Our aim is to find the biaxial strain in the (001) plane at which MgAl3 (Cmmm) has a minimum optical phonon frequency of 96.46 cm⁻¹, within 1.00 cm⁻¹. To this end we carry out a series of MACE-MPA-0 calculations in MACE 0.3.16. The only settings at which we can run the calculation are -3, -1.5, 0, +1.5 and +3 %.

Our first run is made at 0 % and returns 89.10 cm⁻¹.

That lies below the target. With only one run we do not yet know which way to move, so we add a run at -3 %, which yields 104.10 cm⁻¹.

If we draw a straight line through the last two results, it meets the target at roughly -1.5 %. We therefore run at -1.5 %, the closest setting available, and obtain 96.35 cm⁻¹.

Since this is within the tolerance of the target, the search ends at this point.